The task is to find which of 9 crystals of space group P4/mmm that contain aluminium has an elastic constant C44 of 122.95 GPa, within 2.00 GPa. The elastic constant C44 is calculated for one candidate at a time with PBE in GPAW 26.7.0.

The following table lists the mean nearest-neighbour distance for each candidate, taken from earlier calculations.

| candidate | mean nearest-neighbour distance (Å) |
|---|---|
| MnAl | 2.62 |
| NbAl | 2.82 |
| ZrAlC2 | 2.23 |
| YAlN2 | 2.29 |
| HfAl | 2.98 |
| AlFeCo2 | 2.46 |
| Al2CoRu | 2.53 |
| ScAlN2 | 2.16 |
| TiAl | 2.82 |

The choice of candidate follows a trend from earlier results for crystals of space group P4/mmm that contain aluminium: where the mean nearest-neighbour distance is larger, the elastic constant C44 is mostly lower. Calculation of AlFeCo2 comes first and gives 138.25 GPa. Since the value is above the target, a crystal with a larger mean nearest-neighbour distance is chosen next. This is MnAl, at 2.62 Å, and it gives 122.29 GPa. The result is close enough to the target, and the search stops at this crystal.